Target lattice parameter b of ZrTi2GeO8 (Cm) and the corresponding pressure

For ZrTi2GeO8 (Cm), the pressure that brings the lattice parameter b to 3.8305 Å within 0.0020 Å was sought through calculations with rigid-ion Morse in LAMMPS 22 Jul 2025. Calculations can be performed only at the following settings: 0, 2.5, 5 and 10 GPa.

A first run was made at 0 GPa and gave 3.8735 Å. The result up to this point was too high. This, together with the fact that pressure usually shortens the lattice parameters, led to 5 GPa being calculated next, and 3.8503 Å was obtained. According to a straight line through the two latest results, the target lies at about 9.3 GPa. At 10 GPa, the nearest possible setting, 3.8309 Å was obtained. As this falls within the tolerance, no further settings were examined.